This entry searches 12 crystals of the Cu3Au type for a lattice parameter a of 4.04 Å, within 0.04 Å. Each candidate is calculated in turn with SevenNet-l3i5 in SevenNet.

For all candidates, the mean atomic mass is known in advance. It is listed here.

| candidate | mean atomic mass (u) |
|---|---|
| Ru3Sb | 106 |
| Fe3Ge | 60 |
| Pd3Sn | 109 |
| TiCo3 | 56 |
| InAg3 | 110 |
| InPt3 | 175 |
| YSn3 | 111 |
| La3Tl | 155 |
| PdPt3 | 173 |
| MnZn3 | 63 |
| FePt3 | 160 |
| Ni3Pd | 71 |

The choice is guided by earlier results for crystals of the Cu3Au type. In these, a higher mean atomic mass mostly comes with a larger lattice parameter a. First candidate: PdPt3, with a lattice parameter a of 3.97 Å. The result is below the target. The next candidate should have a higher mean atomic mass. InPt3, at 175 u, gives 4.05 Å. This crystal is the match. The search took two runs.